# Search over the biaxial strain in the (0001) plane for a specified mean nearest-neighbour distance in Si3Ge2Sn (P3m1)

For Si3Ge2Sn (P3m1), we look for the biaxial strain in the (0001) plane giving a mean nearest-neighbour distance of 2.444 Å, accepting results within 0.001 Å. The calculations use PBEsol in GPAW. No intermediate settings are available, as runs are limited to 0, +1.2, +2.4 and +3.6 %.

We start at 0 %, which gives 2.428 Å. At this point the result is too low. It is known that stretching a crystal usually moves its atoms apart, so the search moves to +2.4 %, obtaining 2.444 Å. That is within the tolerance of the target value, and no further runs are needed.